Screening of crystals of two elements for a target formation energy

Calculations with revPBE+D3(BJ) in Quantum ESPRESSO 7.5 are used to find, among 14 crystals of two elements, a crystal whose formation energy equals −2.592 eV/atom to within 0.100 eV/atom. Only one candidate is calculated at a time.

Earlier calculations provide the volume per atom of every candidate, as summarised in the table below.

\begin{tabular}{lr}
\hline
candidate & volume per atom (Å³) \\
\hline
InN (rock salt) & 12.701 \\
SiO2 (rutile) & 7.779 \\
Mg2Pb (antifluorite) & 25.640 \\
CaO (rock salt) & 13.646 \\
SrO (rock salt) & 17.098 \\
Mg2Si (antifluorite) & 20.079 \\
Mg2Ge (antifluorite) & 20.657 \\
MgO (rock salt) & 9.234 \\
InSb (rock salt) & 27.497 \\
SiO2 (I4\_1/amd) & 8.526 \\
InAs (rock salt) & 22.607 \\
SiO2 (P3\_121) & 12.274 \\
Mg2Sb (antifluorite) & 25.408 \\
CdO (rock salt) & 13.284 \\
\hline
\end{tabular}

Earlier results for crystals of two elements show that those with a larger volume per atom mostly have a higher formation energy. This was used to guide the choice of candidates. The calculation for InN, chosen as the first candidate, gives 0.177 eV/atom. With the result above the target, SiO2 (rutile) is selected next for its smaller volume per atom of 7.779 Å³. This yields −2.657 eV/atom. As this value lies within the tolerance of the target, the search among the crystals was concluded with this candidate.